On the share of Nb replaced by V required for a given transverse speed of sound of NbB2 (P6/mmm)

This problem asks for the share of Nb replaced by V that brings the transverse speed of sound of NbB2 (P6/mmm) to 5.92 km/s, within 0.08 km/s. Each run is a PET-OMAD-S calculation in UPET 0.3.1. The settings for which runs can be made are limited to 0, 33.3, 66.7 and 100 %. Values between or beyond these cannot be calculated.

Starting at 100 %, the calculation gives 6.68 km/s. The first run, at the extreme setting, gave a value that was too high, which leaves only one direction open. The run at 66.7 % comes next and yields 5.88 km/s. This lies within the tolerance of the target value, and no further runs are needed. An interpolation between the runs places the exact value of 5.92 km/s at about 68.4 %.